Runs with PBEsol in Quantum ESPRESSO 7.5 were used to locate the strain along [100] under uniaxial stress at which the minimum direct gap of SiO2 (rutile) equals 5.45 eV to within 0.02 eV. We can run the calculations at -3, -1.5, 0, +1.5 and +3 % and at no other setting.

I started at 0 %, which gives 5.35 eV. Too low, and one result says nothing about the direction. The next run, at +3 %, gives 5.24 eV. A linear estimate from the last two points puts the target near -2.7 %. The closest setting that can be run is -3 %, and it gives 5.56 eV. Drawing a straight line through the last two results gives roughly -0.9 %. The next run is at -1.5 %, the nearest available setting, and gives 5.44 eV. That result is within the tolerance of the target, which ends the search.

For reference, this is the full list of runs, in the sequence they were carried out:

```
strain (%)  minimum direct gap (eV)
0                              5.35
3                              5.24
-3                             5.56
-1.5                           5.44
```